The question here is which of 9 elemental crystals has a Fermi velocity of 9.411 ×10⁵ m/s, within 0.400 ×10⁵ m/s, with the Fermi velocity calculated for one candidate at a time at the optB86b-vdW level in VASP. The table below lists the volume per atom of each candidate, taken from earlier calculations.

| candidate | structure | volume per atom (Å³) |
|---|---|---|
| Pb | fcc | 30.9 |
| Se | Pbam | 24.2 |
| Pt | hcp | 15.5 |
| Sn | I4_1/amd | 27.7 |
| Ru | bcc | 14.0 |
| Co | fcc | 10.6 |
| Na | bcc | 36.5 |
| Pb | bcc | 30.8 |
| Ni | bcc | 10.7 |

Among elemental crystals, earlier results indicate that a larger volume per atom mostly goes together with a higher Fermi velocity, which served as a guide in selecting the next candidate.

Sn is taken as the first candidate and yields 12.543 ×10⁵ m/s.

Too high a result leads next to Pt, whose volume per atom of 15.5 Å³ is smaller, and the calculation gives 3.656 ×10⁵ m/s.

A straight line through the last two results puts the target at a volume per atom of about 23.4 Å³. Of the remaining candidates, Se comes nearest with 24.2 Å³, and it gives 9.661 ×10⁵ m/s.

The crystal thus satisfies the requirement, and the search concluded after three runs.